Target: a maximum atomic spin moment of 2.381 μB ± 0.008 μB for ScNbFe4 (P-6m2), by adjusting the pressure. Calculations: r2SCAN, VASP. The crystal structures were relaxed beforehand with PBE. Runs are restricted to 0, 2.5, 5 and 7.5 GPa, and no other settings can be requested.

A first run at 2.5 GPa yields 2.398 μB. The result lies above the target. To find the direction, a second run at 0 GPa follows, giving 2.439 μB.

This step increased the distance to the target, so we try 5 GPa instead and get 2.358 μB. Neither 2.5 GPa nor 5 GPa gives a result within the tolerance, although the target 2.381 μB lies between them and no setting lies in between. Of the two, 2.5 GPa is closer, with 2.398 μB. A linear estimate places the target at about 3.6 GPa.